Using PBEsol in VASP, we searched for the pressure at which GaN (wurtzite) has a c-axis lattice thermal conductivity at 300 K of 234.84 W/(m K), within 3.00 W/(m K). Only 0, 2.5, 5 and 7.5 GPa are available as settings for the runs.

The run at 0 GPa gives 215.48 W/(m K). Since the first run used an extreme setting and came out too low, the search could only continue in one direction. 5 GPa was next and gave 250.47 W/(m K). A straight line through the last two runs points to about 2.8 GPa. The run at 2.5 GPa, the nearest setting, gives 234.22 W/(m K). The target was 234.84 W/(m K), and this result is within the tolerance. The search ended after three runs.